### Candidates among crystals that contain aluminium for a chosen Young's modulus

The search covers 11 crystals that contain aluminium, and ends when a candidate with a Young's modulus of 127 GPa, within 7 GPa, is found. Each PET-MAD-S 1.6 calculation is done in UPET.

For reference, the table below lists the volume per atom of every candidate from previous calculations.

| candidate | structure | volume per atom (Å³) |
|---|---|---|
| AlPO4 | I-4 | 15.5 |
| AlCu2Ag | P-3m1 | 13.9 |
| AlGa2As2P | P3m1 | 22.0 |
| Al2GaInN4 | Pm | 11.9 |
| Al3Ga5P4N4 | P1 | 15.1 |
| Al6Cu2Ru | P-3m1 | 16.2 |
| Al5As4P | Imm2 | 22.4 |
| Al5P4N | Imm2 | 18.1 |
| AlGa4BN6 | P3m1 | 10.3 |
| Y2Sc2Al3N7 | R-3m | 10.9 |
| Al2In6SbAsP6 | Cm | 25.6 |

The choice is guided by earlier results for crystals that contain aluminium: in these, the Young's modulus is mostly lower where the volume per atom is larger.

Starting with AlPO4, the result is 57 GPa.

Since this lies below the target, the next candidate is Y2Sc2Al3N7, with a smaller volume per atom of 10.9 Å³. It gives 324 GPa.

A straight line through the last two results puts the target at a volume per atom of about 14.3 Å³. Of the candidates left, AlCu2Ag comes nearest (13.9 Å³), and it gives 126 GPa.

With 126 GPa, AlCu2Ag meets the target of 127 GPa. This required three runs in all.